### Search over biaxial strain in the (001) plane for a chosen density of states near the Fermi level of KN3 (I4/mcm)

Search over biaxial strain in the (001) plane for KN3 (I4/mcm): the density of states near the Fermi level should come to 1.927 states/eV per atom within 0.004 states/eV per atom. Calculations: PBEsol, SIESTA. Calculations can be done at -1.5, -0.75, 0, +0.75 and +1.5 % only.

Run 1 at +1.5 % yields 2.010 states/eV per atom. The first run used a setting at one end of the available range, and its value came out too high. Only settings on one side remain, so the next run uses 0 %. It gives 1.971 states/eV per atom. Drawing a straight line through the last two results gives about -1.69 %. -1.5 % is the nearest setting and yields 1.928 states/eV per atom. That lies close enough to the target of 1.927 states/eV per atom, and the search stops here after three runs.